Search over the share of Ir replaced by Co for a specified volume per atom in IrMo (Pmma)

For IrMo (Pmma), we look for the share of Ir replaced by Co giving a volume per atom of 12.9 Å³, accepting results within 0.1 Å³. The calculations use SevenNet-0 in SevenNet 0.13.0. The workflow supports runs at the following settings only: 0, 37.5, 62.5, 75 and 100 %.

The search begins with a run at 0 %. The result is 15.0 Å³. The first run used a setting at the end of the available range, and its result was too high. Only settings on one side therefore remain, and the next to try is 37.5 %, which gives 14.3 Å³. Since the value has moved towards the target but not reached it, 62.5 % is tried next, with a result of 13.8 Å³. The step was not large enough. Going on to 75 % gives 13.5 Å³. A straight line through the last two runs reaches the target at about 100 %. The nearest available setting is 100 %, which gives 12.9 Å³. As this falls within the tolerance, the search is complete after five runs.